A screen of films that contain silicon by minimum direct gap

In this part we want to find which of 11 films that contain silicon has a minimum direct gap of 1.37 eV, within 0.20 eV. The minimum direct gap is calculated for one candidate at a time with LDA in VASP. Here are the mean nearest-neighbour distances of all the candidates, as found in earlier calculations.

| candidate | crystal structure | film | mean nearest-neighbour distance (Å) |
|---|---|---|---|
| SiGeSnN4(010) | P2_1/m | 7.8 Å | 1.769 |
| Si5S2O8(001) | – | 9 Å, S at the surface | 1.655 |
| MgSiAs2(110) | I-42d | 10.5 Å | 2.378 |
| HfSiO4(110) | I4_1/amd | 6.9 Å | 1.712 |
| NaAlSi(100) | P4/nmm | 4.1 Å | 2.567 |
| SiO2(110) | rutile | 5.9 Å | 1.694 |
| Mg4SiGe(101) | P4/mmm | 10.9 Å | 2.683 |
| SnSiO4(010) | Cmmm | 9.6 Å | 1.836 |
| Si15Sb2N18(0001) | – | 7 Å, Sb at the surface | 1.786 |
| Si3Cl(0001) | – | 10 Å, H-capped, Cl at the surface | 2.199 |
| Ag2HgSiTe4(100) | I-42m | 9.3 Å | 2.580 |

For films that contain silicon, a larger mean nearest-neighbour distance usually goes along with a smaller minimum direct gap, based on earlier results. This helped us choose the next candidate. We started with Si3Cl(0001), which gives 1.08 eV. This is too low, so next we tried a crystal with a smaller mean nearest-neighbour distance: SnSiO4(010), whose mean nearest-neighbour distance is 1.836 Å. It gives 1.47 eV. So this is the crystal we were looking for.